# A crystal with the wanted net spin moment per atom among sheets that contain vanadium

The question was which of 10 sheets that contain vanadium has a net spin moment per atom of 0.767 μB, within 0.030 μB. I calculated the net spin moment per atom one candidate at a time with rev-vdW-DF2 in VASP. From calculations done before, the density of states near the Fermi level of each candidate is as follows:

```
candidate,form,DOS within 0.2 eV of the Fermi level (states/eV per atom)
VClO,2 layers,0.785
VFeBr6,2 layers,1.468
VFe2Se4,2 layers,0.678
HfVSe4,2 layers,0.469
VSnSe2S2,2 layers,0.453
VS2,2 layers,0.495
HfVTe2S2,single layer,0.634
VCl3,2 layers,0.974
HfVTe4,2 layers,0.533
VSnSe4,2 layers,0.443
```

To choose, I relied on what earlier results show for sheets that contain vanadium: where the density of states near the Fermi level is higher, the net spin moment per atom is mostly larger too.

I started with VSnSe2S2, which gave 0.119 μB. Too low, so I picked VCl3, whose density of states near the Fermi level of 0.974 states/eV per atom is higher. Its result was 0.500 μB. The value was below the target. Going to a higher density of states near the Fermi level meant VFeBr6, at 1.468 states/eV per atom, which gave 0.759 μB. Since this is within the tolerance, this crystal is the answer, found after three runs.